## Searching crystals that contain sulfur for a target volume per atom

Target: a volume per atom of 27.5 Å³, within 0.5 Å³. Candidates: 10 crystals that contain sulfur. Method: PBE in the unnamed plane-wave code, one crystal per run. For each candidate the mean atomic mass is known in advance. The values are as follows.

| candidate | mean atomic mass (u) |
|---|---|
| WS2 (P6/mmm) | 83 |
| Ge5S (I4/mmm) | 66 |
| MoS (P2_13) | 64 |
| Mg4CdS3 (P-3m1) | 38 |
| PbS (Cmcm) | 120 |
| Nb2BS (P6_3/mmc) | 57 |
| Mo2Se2S (P-6m2) | 76 |
| PbS (I4/mmm) | 120 |
| LaSc3S (Pm-3m) | 61 |
| HfS4 (F-43m) | 61 |

Earlier results for crystals that contain sulfur show that those with a higher mean atomic mass mostly have a larger volume per atom. We use this to guide the choice of the next candidate.

1. Run 1: Ge5S, giving 21.6 Å³.
2. Too low. We move to a crystal with a higher mean atomic mass, namely Mo2Se2S (76 u), which gives 25.0 Å³.
3. According to a straight line through the two most recent results, the target corresponds to a mean atomic mass of about 83 u. The candidate closest to this value is WS2, with 83 u, and it produces 16.2 Å³.
4. WS2 did not follow the rule of thumb and moved the result away from the target. We continue, keeping in mind that mean atomic mass is not the whole story. Since the value is too low, the next choice is PbS (Cmcm), whose mean atomic mass of 120 u is higher. It yields 27.5 Å³.

This crystal meets the target of 27.5 Å³ within the tolerance, so it is the one we were looking for, found after four runs.